The task is to find one of 12 crystals of space group P3m1 that contain tin whose maximum zone-centre phonon frequency without LO shift is 138.66 cm⁻¹, within 30.00 cm⁻¹. The maximum zone-centre phonon frequency without LO shift is obtained from calculations with r2SCAN in the unnamed code, made for a single candidate at a time. For guidance we have the mean atomic mass of each candidate, which is known in advance and given in the following table.

```
candidate	mean atomic mass (u)
Si7SnC8	26
Ag2AuSn	133
CuPdSnSb	103
InCuAuSn	124
GeSn2C	81
SnC	65
Si5Sn	43
InAuPtSn	156
SiSnC2	43
Ge11Sn	76
Si2Ge3Sn	65
Si3Ge2SnC2	47
```

Earlier results for crystals of space group P3m1 that contain tin show that those with a higher mean atomic mass mostly have a lower maximum zone-centre phonon frequency without LO shift. This guides the choice among the candidates.

The first candidate is Si5Sn, whose maximum zone-centre phonon frequency without LO shift comes out as 493.09 cm⁻¹. Being too high, this points towards a higher mean atomic mass. The candidate CuPdSnSb, with a mean atomic mass of 103 u, gives 216.09 cm⁻¹. Taking the last two results as lying on a straight line, one expects the target near a mean atomic mass of 120 u. We therefore calculate InCuAuSn, whose mean atomic mass of 124 u is the closest left, and obtain 201.65 cm⁻¹. To bring the result down, a crystal with a higher mean atomic mass is chosen, namely Ag2AuSn at 133 u, and it yields 152.85 cm⁻¹. That agrees with 138.66 cm⁻¹ within the tolerance, so this crystal is the one we were looking for.